Calculations with PBEsol+DMFT in w2dynamics are used to find, among 12 crystals that contain tantalum, one with a maximum lasting d-shell moment of 4.613 μB within 0.040 μB. Each calculation treats a single candidate. The crystal structures had previously been relaxed with r2SCAN. The calculations assume a paramagnet at 600 K.

From earlier calculations, the maximum instantaneous d-shell moment of the candidates is as follows.

| candidate | max. instantaneous moment of a d shell (μB) |
|---|---|
| Ta2Co (I4/mcm) | 1.435 |
| TaNbB2 (P4/mmm) | 1.636 |
| TiTaMo4 (Cmmm) | 1.744 |
| TaRuGe (P-6m2) | 1.478 |
| Ta3Pd (Pm-3n) | 0.894 |
| Ta3Ru (Fm-3m) | 1.538 |
| TiTaSi3Ge (C2) | 1.625 |
| Ca2TaFeO6 (P4/mmm) | 4.637 |
| Ta2NbCN2 (Pm) | 1.607 |
| TaInRu2 (Heusler) | 1.461 |
| Ta5NbC3 (P31m) | 1.679 |
| Ta2CrRuN2 (P4mm) | 2.198 |

For crystals that contain tantalum, previous calculations indicate that the maximum lasting d-shell moment is mostly larger where the maximum instantaneous d-shell moment is larger. The candidates are selected on this basis.

The first calculation, for TiTaMo4, yields a maximum lasting d-shell moment of 0.093 μB. Too low a result calls for a larger maximum instantaneous d-shell moment. The candidate Ca2TaFeO6, at 4.637 μB, gives 4.599 μB. The crystal sought has thereby been found, after two runs in total.